We vary the biaxial strain in the (001) plane for TiSiO4 (F-43m). The goal is a mean nearest-neighbour distance of 1.6594 Å, within 0.0006 Å. The calculations use r2SCAN in GPAW. The calculations can be done only at -1.5, 0, +1.5 and +3 %.

We start at +3 %. The result is 1.6634 Å. The result so far is too high. We know that stretching a crystal usually moves its atoms apart. So the next run uses 0 %. It gives 1.6552 Å.

Draw a straight line through the last two results. It meets the target near +1.5 %. The closest setting we can use is +1.5 %, which gives 1.6592 Å. This value is close enough to the target. No further runs are needed.